**Searching crystals of space group Amm2 for a wanted density of states near the Fermi level**

This search covers 12 crystals of space group Amm2. The goal is a density of states near the Fermi level of 0.580 states/eV per atom, within 0.020 states/eV per atom. Candidates are calculated one at a time with PBE in GPAW 26.7.0. The atomic positions and cells had already been relaxed with r2SCAN. We already have the mean atomic mass of each candidate. The table shows these values.

| candidate | mean atomic mass (u) |
|---|---|
| IrMoO5 | 52.6 |
| Nb2Ru3MoSi3 | 74.4 |
| V2Ru3MoSi3 | 65.0 |
| TiVSi4 | 35.2 |
| ZrNbGe2O6 | 42.5 |
| TiNbSi4 | 42.2 |
| Nb2Al3CuRu4 | 73.5 |
| Ta2Ru3MoSi3 | 93.9 |
| NbWSi4 | 64.8 |
| Ti2TaPd3Si3 | 75.6 |
| ZrTiVSi3 | 45.7 |
| Hf2Ru3MoSi3 | 93.4 |

We know something about crystals of space group Amm2 from earlier results. Their mean atomic mass and density of states near the Fermi level mostly rise together. So a candidate with a higher mean atomic mass likely has a higher density of states near the Fermi level. First comes IrMoO5. The calculated density of states near the Fermi level is 0.268 states/eV per atom. This is too low. So we pick a crystal with a higher mean atomic mass: Hf2Ru3MoSi3, with 93.4 u. It gives 0.590 states/eV per atom. This crystal meets the tolerance. The search ends after two runs.